Calculations with PBEsol in VASP were used to find the pressure at which Al2AsP (Cm) has a minimum direct gap of 1.49 eV, within 0.01 eV. The accessible settings are restricted to 0, 1.5, 3 and 6 GPa.

A first calculation at 0 GPa yielded 1.60 eV.

The search began at an extreme setting. That run gave a value above the target. All remaining candidates therefore lie on one side. The next run, at 1.5 GPa, gives 1.57 eV.

A linear estimate from the last two runs places the target near 5.5 GPa. We used the nearest available setting, 6 GPa, and obtained 1.49 eV.

This lies within the tolerance of the target value. No further runs are needed.